**Search over the biaxial strain in the (001) plane for a target strain normal to the plane of MgH2 (Pbcn)**

We searched for the biaxial strain in the (001) plane that brought the strain normal to the plane of MgH2 (Pbcn) to 0.663 %, within 0.100 %, using SevenNet-l3i5 calculations performed with SevenNet 0.13.0. The grid of settings comprised -2, -1, +1 and +2 % only.

Starting at -2 %, we obtained 1.229 %.
Because a crystal that is stretched in a plane usually gets thinner across it, and the result up to that point was too high, +1 % was chosen next. It gave -0.668 %.
According to a linear estimate based on the last two runs, the target lay at about -1.1 %. The next run was therefore made at -1 %, giving 0.625 %.
This agreed with the target of 0.663 % within the tolerance, and no more runs were needed after three runs.

The following table summarizes every run carried out for this section, in chronological order.

| strain (%) | normal strain (%) |
|---|---|
| -2 | 1.229 |
| 1 | -0.668 |
| -1 | 0.625 |